Which of 11 crystals of the WC type has a mean nearest-neighbour distance of 2.451 Å, within 0.020 Å? To find out, I calculated the mean nearest-neighbour distance of the candidates one at a time with r2SCAN in GPAW 26.7.0. Each candidate's mean atomic mass, known in advance, is given below:

```
candidate  mean atomic mass (u)
AlP                       28.98
BP                        20.89
HfN                       96.25
WP                       107.41
GaP                       50.35
AlN                       20.49
WC                        97.93
AlCu                      45.26
LuY                      131.94
CuIr                     127.88
AlCo                      42.96
```

In earlier results for crystals of the WC type, the mean atomic masses and mean nearest-neighbour distances mostly rise together, a higher mean atomic mass going with a larger mean nearest-neighbour distance. I used this when choosing among the candidates.

The first candidate was LuY, for which the mean nearest-neighbour distance came out as 3.479 Å.

Since this exceeds the target, I turned to a crystal with a lower mean atomic mass, namely AlN (20.49 u), and obtained 2.072 Å.

A linear estimate from the last two results gives a mean atomic mass of about 50.51 u. The closest remaining candidate is GaP, with 50.35 u, which gave 2.602 Å.

From a linear estimate through the last two results, a mean atomic mass of about 41.84 u would be needed. The nearest candidate left was AlCo, at 42.96 u, giving 2.465 Å.

The search can stop here, as this crystal matches the target value, 2.451 Å.